The aim is to find the thickness of a film with (100) faces at which ZnHgSe2 (Pna2_1) has an electron affinity of 4.750 eV, within 0.030 eV. The runs were made with PBEsol in the unnamed plane-wave code. Calculations can be run only at the settings 3.6, 7.2, 10.7 and 14.3 Å, so the answer has to be taken from among these values.

The result of the first run, at 7.2 Å, is 4.457 eV. This is too low. With only one run, the direction is not yet known, so a second run is made at 10.7 Å. It gives 4.633 eV. The value moved toward the target without reaching it. Going further, to 14.3 Å, gives 4.769 eV. This is close enough to the target to fall within the tolerance, and the search finishes with three runs.